Question: at which biaxial strain in the (010) plane does the volume per atom of SnSiO4 (Cmmm) reach 10.23 Å³, within 0.03 Å³? Calculations with PBEsol in VASP are used to find out. We can set up runs at -1.5, -0.75, 0, +0.75 and +1.5 % and at no other setting.

Run 1, at 0 %, yields 9.95 Å³. So far the value is too low. Known from physics: stretching a crystal usually gives it more volume. Next run uses +0.75 % and gives 10.08 Å³. On a linear estimate the target lies at about +1.62 %. The closest setting that can be run is +1.5 %: 10.22 Å³. This meets the target of 10.23 Å³. Search ends.

All runs described above are listed below in the order they were made.

```
strain (%)  volume per atom (Å³)
0                           9.95
0.75                       10.08
1.5                        10.22
```